For NbN (WC type), we look for the biaxial strain in the (11-20) plane at which the mean nearest-neighbour distance equals 2.2142 Å within 0.0030 Å. Each run uses PBEsol in the unnamed code. Our calculations admit no settings other than -2, -1, 0, +1 and +2 %.

We begin at +1 % and obtain 2.2244 Å. So far the value is too high. Given that stretching a crystal usually moves its atoms apart, the search turns to −1 %, where the calculation yields 2.1978 Å. A straight line through the last two runs reaches the target at about +0.2 %. The nearest available setting is 0 %, and it gives 2.2161 Å. Here the result reaches the target of 2.2142 Å within the tolerance, and the search ends.

The table below collects the runs just described and keeps the order in which they were carried out.

| strain (%) | mean nearest-neighbour distance (Å) |
|---|---|
| 1 | 2.2244 |
| −1 | 2.1978 |
| 0 | 2.2161 |